The aim is to find the share of Al replaced by Pb at which Al2GaAsP2 (I-4m2) reaches a distance to the site's neighbours of 2.498 Å, to within 0.050 Å. We use r2SCAN+rVV10 calculations, run in the unnamed plane-wave code. We can only run the calculation at 0, 5.56, 10 and 25 %.

The starting point is 10 %, with a result of 2.707 Å.

That is too high, and one run does not tell us which way to go, so we try a second run at 0 %. It gives 2.401 Å.

Following a straight line through the last two runs, the target falls at about 3.2 %. So the next run is at 5.56 %, the nearest available setting, giving 2.668 Å.

The search ends without a match. Results for 0 % and 5.56 %, two neighbouring settings, fall on either side of 2.498 Å, and neither is close enough. The nearest is 0 %, which gave 2.401 Å. Interpolating linearly between them gives about 2.0 % for the target.